## Matching a required Young's modulus within crystals of two elements

Among 15 crystals of two elements, a Young's modulus of 179.3 GPa, within 9.0 GPa, is sought. Each candidate is calculated in turn with PW91 in SIESTA 5.4.2.

The table gives the mean nearest-neighbour distance of every candidate from earlier calculations.

```
candidate           mean nearest-neighbour distance (Å)
Nb3Si (Pm-3n)                                      2.64
LuIn3 (Cu3Au type)                                 3.26
SrCl2 (fluorite)                                   3.05
LaH2 (fluorite)                                    2.45
LaS (rock salt)                                    2.95
CoSi2 (fluorite)                                   2.33
YS (rock salt)                                     2.77
SrI2 (fluorite)                                    3.49
MgO (zinc blende)                                  2.01
Mn3Si (Cu3Au type)                                 2.54
SnSe (rock salt)                                   3.05
Mo3Si (Pm-3n)                                      2.53
AlIr (CsCl type)                                   2.62
SrBr2 (fluorite)                                   3.23
AgPt3 (Cu3Au type)                                 2.83
```

For crystals of two elements, earlier results link a larger mean nearest-neighbour distance to a lower Young's modulus in most cases. The choice follows this rule.

SrI2 is calculated first and gives 20.7 GPa. The result lies below the target, so YS is tried next, as its mean nearest-neighbour distance is smaller (2.77 Å). It gives 117.5 GPa. Following a linear estimate, the target should lie at a mean nearest-neighbour distance of about 2.31 Å. No remaining crystal is closer to this than CoSi2, at 2.33 Å. Its result is 173.4 GPa. The result is within the tolerance. This crystal is the one sought, found after three runs.